### Which biaxial strain in the (001) plane brings the mean nearest-neighbour distance of BaTiO3 (P4mm) to its target value

Our aim was to locate the biaxial strain in the (001) plane at which BaTiO3 (P4mm) has a mean nearest-neighbour distance of 2.0675 Å, allowing a deviation of 0.0020 Å, and we did this through a series of RPBE calculations in SIESTA 5.4.2. The set of settings we were able to run comprises -3.6, -2.4, -1.2 and 0 % and nothing else.

The first run, at 0 %, gave 2.0967 Å. Since stretching a crystal usually moves its atoms apart, and the value found so far was too high, the search shifted to −2.4 %, where the result was 2.0718 Å. Because the last step was too short, we took the next one further in the same direction, to −3.6 %, and obtained 2.0614 Å. The search ended without a setting that meets the tolerance. The target of 2.0675 Å lies between the results for the neighbouring settings −3.6 % and −2.4 %, but neither comes close enough, and the nearer of the two is −2.4 % with 2.0718 Å. A straight line between the two results reaches the target at about −2.9 %.